**Finding the share of Sc replaced by In at which ScN (rock salt) reaches a set Young's modulus**

The task is to find the share of Sc replaced by In at which ScN (rock salt) has a Young's modulus of 343.52 GPa, within 7.00 GPa. The runs use PBEsol in VASP. Only the following settings are available: 0, 25, 50, 75 and 100 %.

The first run, at 50 %, gives 300.16 GPa. The result lies below the target. To find the direction, a second run is made at 0 %: 396.74 GPa. Drawing a straight line through the last two results puts the target at about 28 %, so 25 % is run next and gives 341.32 GPa. The search therefore ends here, after three runs, with a result close enough to 343.52 GPa.